For InN (wurtzite), we search for the strain along [11-20] under uniaxial stress that gives a volume per atom of 15.638 Å³ within 0.010 Å³. The calculations use PET-MAD-S 1.6 in UPET. The available settings are 0, +1.2, +2.4 and +3.6 %, and no others.

The first run, at 0 %, gives 15.545 Å³. The value so far is too low. Since stretching a crystal usually gives it more volume, the next run moves to +1.2 %, which gives 15.606 Å³. Continuing in the same direction, we calculate at +3.6 % and get 15.718 Å³. A linear estimate from the last two runs places the target near +1.9 %. We run at +2.4 %, the closest setting available, and obtain 15.664 Å³. No available setting meets the target. The neighbours +1.2 % and +2.4 % bracket 15.638 Å³, yet both miss it by more than the tolerance. +2.4 % comes closest, at 15.664 Å³, and linear interpolation places the target near +1.9 %.